### Searching among crystals of space group P2_1/c for a crystal with a chosen shear modulus

Using the unnamed code with PBEsol, the workflow calculates the shear modulus of 12 crystals of space group P2_1/c one by one until it finds a value of 19.1 GPa, within 3.0 GPa. The table below lists the formation energy of each candidate, as known from earlier calculations.

\begin{tabular}{lr}
\hline
candidate & formation energy (eV/atom) \\
\hline
HgP4 & 0.03 \\
HfO2 & -3.57 \\
TiO2 & -3.11 \\
AgSb2 & 0.11 \\
Ca2SiO4 & -3.14 \\
ZnP4 & -0.11 \\
La2ScGaO6 & -3.19 \\
ScTaPb2O6 & -2.43 \\
La2ScAlO6 & -3.49 \\
SrMgO4 & -1.81 \\
MgSc2GeO6 & -2.89 \\
ZrO2 & -3.52 \\
\hline
\end{tabular}

In earlier results for crystals of space group P2_1/c, crystals whose formation energy is higher mostly have a shear modulus that is lower, which serves as a guide for the selection.

Starting the search, MgSc2GeO6 is calculated first and gives 92.6 GPa. This is too high, so the next candidate should have a higher formation energy. The choice is AgSb2, whose formation energy is 0.11 eV/atom, and it gives 17.4 GPa. This crystal is therefore the one the search was looking for, and the search ends after two runs.